Selecting from crystals that contain germanium a crystal of given refractive index at 589 nm

Which of 11 crystals that contain germanium attains a refractive index at 589 nm of 4.50, within a tolerance of 0.06? Candidates are calculated in turn, at the r2SCAN+rVV10 level in VASP.

The table below lists the band gap of each candidate, taken from calculations carried out previously.

```
candidate         band gap (eV)
HgGeSe (P3m1)              0.00
PdGeO3 (C2/m)              0.84
GeSn3O6 (R3)               2.86
PdGeTe3 (C2/m)             0.25
Ge3SnO6 (R3)               3.20
ZnGeSe (P3m1)              0.00
In2Ge2O5 (P-3m1)           0.46
PdGeS3 (C2/m)              1.32
GePb5O8 (P-1)              2.63
CdGeSe (P3m1)              0.00
Mg2ZnGe3O6 (Pm)            1.37
```

Earlier results for crystals that contain germanium show that those with a larger band gap mostly have a lower refractive index at 589 nm, and this guides the choice of candidate. Starting with Mg2ZnGe3O6, one obtains a refractive index at 589 nm of 2.82. To raise the result, a candidate with a smaller band gap is needed, and HgGeSe (0.00 eV) is calculated next, giving 4.46. At 4.46, the result for HgGeSe meets the target, and the search is complete after two runs.